Which biaxial strain in the (0001) plane gives MgZn4O5 (R3m) a mean nearest-neighbour distance of 2.012 Å, within 0.001 Å, is determined here by calculations with MACE-MPA-0 in MACE 0.3.16. Runs could be performed at -1.5, 0, +1.5 and +3 % and at no other settings.

The search begins at 0 %, which gives 2.001 Å. The value so far was too low. Since stretching a crystal usually moves its atoms apart, the next run moved to +1.5 %, which gave 2.012 Å. The result falls within the tolerance, which concluded the search.